Calculations with PBEsol in the unnamed plane-wave code serve to find the shear strain between [11-20] and [0001] at which the band gap of ScFeBi2O6 (R3) equals 0.77 eV within 0.01 eV. No settings other than 0, +2.25, +4.5 and +6.75 % were accessible to the calculations.

At 0 %, the first run yields 0.87 eV. The first run, at the extreme end of the available settings, gives a value above the target, so only the settings on one side remain. The next is +4.5 %, which gives 0.82 eV.

The target lies further on, and the run at +6.75 % yields 0.78 eV. With this value inside the tolerance, no further runs are needed.